**Searching among crystals with the cubic perovskite structure for a crystal with a chosen transverse speed of sound**

Which of 9 crystals with the cubic perovskite structure has a transverse speed of sound of 1.0 km/s, to within 0.1 km/s? The transverse speed of sound is calculated for one candidate after another with PET-OMat-S in UPET 0.3.1.

Listed here is volume per atom for the candidates, as found in earlier calculations.

```
candidate  volume per atom (Å³)
RbHgBr3                   36.03
BaZrO3                    15.19
TlGeI3                    41.56
RbBiO3                    16.33
KBiO3                     15.79
RbPbBr3                   42.81
CsBaI3                    62.64
CsBiO3                    17.28
RbSnBr3                   40.59
```

Guiding the choice is a rule from earlier results for crystals with the cubic perovskite structure: as volume per atom rises, transverse speed of sound mostly falls.

A first calculation on RbHgBr3 yields 1.3 km/s. Since the result is too high, RbSnBr3 is chosen next for its larger volume per atom of 40.59 Å³, and it gives 1.5 km/s. Contrary to the rule of thumb, the value for RbSnBr3 lies further off, so volume per atom does not settle everything. The search goes on from here. Since the result is above the target, RbPbBr3 is chosen next for its larger volume per atom of 42.81 Å³. Its result is 1.3 km/s. Since the result is above the target, CsBaI3 is chosen next for its larger volume per atom of 62.64 Å³. Its result is 1.0 km/s. The search is complete after four runs, since this crystal meets the target.